Among 10 crystals that contain gold, a crystal is sought whose net spin moment per atom equals 1.36 μB to within 0.04 μB. Candidates are calculated one after the other with PBEsol in VASP. Prior to these calculations, all structures were relaxed with PBE. The table below gives, for each candidate, the density of states near the Fermi level from earlier calculations.

| candidate | structure | DOS within 0.2 eV of the Fermi level (states/eV per atom) |
|---|---|---|
| CoAuPb4 | I422 | 0.85 |
| CrAu4 | I4/m | 0.50 |
| Ni2Au | C2/m | 1.56 |
| Fe2Co2Au3Pt | P4mm | 0.61 |
| Ni2AuIr | Pmmm | 1.51 |
| ZrInFeAu | P4mm | 0.56 |
| ZrMnInAu | P4mm | 0.79 |
| CoAu | P4/mmm | 1.31 |
| FeNi4Au2 | R-3m | 1.46 |
| Mn2CoAuSb2 | R3m | 0.33 |

The choice is guided by earlier results for crystals that contain gold, in which those with a higher density of states near the Fermi level mostly have a smaller net spin moment per atom.

Starting with FeNi4Au2, the calculation gives a net spin moment per atom of 0.75 μB. As the value falls short of the target, the next candidate is chosen with a lower density of states near the Fermi level. This is ZrMnInAu (0.79 states/eV per atom), which yields 0.72 μB. The result for ZrMnInAu moved away from the target, contrary to the rule of thumb, so the density of states near the Fermi level is evidently not the only factor. The search continues. As the value falls short of the target, the next candidate is chosen with a lower density of states near the Fermi level. This is Mn2CoAuSb2 (0.33 states/eV per atom), which yields 1.34 μB. This identifies the crystal sought, after three runs.